## Finding the share of Mg replaced by Ge at which Mg3ZnO4 (Cmmm) has the desired lattice parameter c

The aim is to find the share of Mg replaced by Ge at which the lattice parameter c of Mg3ZnO4 (Cmmm) comes to 3.186 Å, within 0.010 Å. Calculations with PBE in VASP are used for this. The available settings are limited to 0, 33.3, 66.7 and 100 %, and no runs can be made at other values.

Starting at 33.3 %, the result is 3.103 Å.
This is too low. One run does not show which direction to take, so a second run is made at 0 %. It gives 3.023 Å.
From a straight line through the last two points, about 68 % is expected to meet the target. The nearest setting is 66.7 %, and it gives 3.187 Å.
The target is reached at 66.7 %, where the value is 3.187 Å.